To find the biaxial strain in the (010) plane that brings the density of WMoN2 (Pmm2) to 12.42 g/cm³ (tolerance 0.03 g/cm³), we ran a series of PBE calculations in VASP. Only the settings -2, -1, 0, +1 and +2 % are accessible in the present set of runs.

The first run, at +2 %, gives 12.08 g/cm³.

At this stage the result was too low. It is known that stretching a crystal usually lowers its density, so +1 % was chosen next, giving 12.24 g/cm³.

A straight line through the last two runs reaches the target at about −0.1 %. The nearest available setting, 0 %, gives 12.41 g/cm³.

Since this result is within the tolerance, no further runs were needed. In total, the search took three runs.